Which of 13 crystals of four elements has a band gap of 1.068 eV, within 0.100 eV? We calculate the band gap with r2SCAN in VASP, one candidate at a time. Before these calculations, the structures had been relaxed with PBEsol.

Each candidate comes with a known mean atomic mass, listed here:

| candidate | structure | mean atomic mass (u) |
|---|---|---|
| TaW2Si4Ge2 | Cm | 89.6 |
| In4Ag6AuPd | Cm | 117.5 |
| ZrSnPb2O6 | Fm-3m | 72.0 |
| Ba3Ti2SnO9 | Cmmm | 51.4 |
| ZrSiSnC | Pmn2_1 | 62.5 |
| GaInTeSe | P4mm | 97.8 |
| Cs2InTlH6 | Fm-3m | 59.1 |
| CdSnSbP | R3m | 96.0 |
| BaSrMn2O6 | P-6m2 | 43.1 |
| TiTaWC3 | Imm2 | 74.8 |
| AlAgSeS | I2_12_12_1 | 61.5 |
| MgPbSeS | R3m | 85.6 |
| GeSnTeSe | R3m | 99.5 |

Among crystals of four elements, a higher mean atomic mass mostly goes with a smaller band gap, according to earlier results. That helps us pick the next candidate.

We start with GaInTeSe. The result is 0.000 eV. This is too low, so we go to a crystal with a lower mean atomic mass. That is ZrSnPb2O6, with 72.0 u. Its result is 3.026 eV. A linear estimate through the last two points gives a mean atomic mass of about 88.7 u. Among the remaining crystals, TaW2Si4Ge2 is nearest (89.6 u). We get 0.000 eV. Draw a straight line through the last two results. It reaches the target near a mean atomic mass of 83.4 u. The closest remaining candidate is MgPbSeS (85.6 u), and it gives 1.074 eV. So the search ends here, after four runs. This is the crystal we wanted.